### Search among crystals of space group P-42m for a target mean nearest-neighbour distance

The mean nearest-neighbour distance of 13 crystals of space group P-42m is calculated one candidate at a time, with PBEsol in VASP, until one reaches 1.8118 Å within 0.0300 Å.

The following table gives the known mean atomic mass of each candidate.

| candidate | mean atomic mass (u) |
|---|---|
| Mg5Cd3S8 | 45 |
| ScGaIn2N4 | 50 |
| AlGa2InSb4 | 96 |
| B4As2PN | 30 |
| B4Sb2AsP | 49 |
| Li2AuAsS4 | 52 |
| AlGaIn2P4 | 56 |
| Co8BN | 50 |
| AlGaIn2Sb4 | 102 |
| AlGaIn2As4 | 78 |
| Zr2HfTiSe8 | 87 |
| MgCdCu4Sn2S8 | 55 |
| In4As2PN | 82 |

Earlier results for crystals of space group P-42m show that a higher mean atomic mass mostly goes with a larger mean nearest-neighbour distance. This guides the choice of candidates.

For Zr2HfTiSe8, the first candidate, the mean nearest-neighbour distance is 2.5713 Å.

This is too high, so the next candidate has a lower mean atomic mass: B4As2PN, with 30 u. It gives 1.8174 Å.

This meets the target within the tolerance, so the search ends here with this crystal.